The target is a density of 9.22 g/cm³ for Sr2CuO3 (Immm), within 0.20 g/cm³. The setting to vary is share of Sr replaced by Pb. Each run uses MACE-MPA-0 in MACE. The settings at which a calculation may be performed are restricted to 0, 25, 50, 75 and 100 %.

At 0 %, the first run yields 5.31 g/cm³.

The first value was too low. It came from a setting at the end of the range. Every other setting lies on the same side. We try 50 % and get 7.37 g/cm³.

The last two runs give a straight line. That line hits the target at roughly 95 %. So the next run is at 100 %. It yields 9.31 g/cm³.

The value is close enough to the target. No further runs are needed.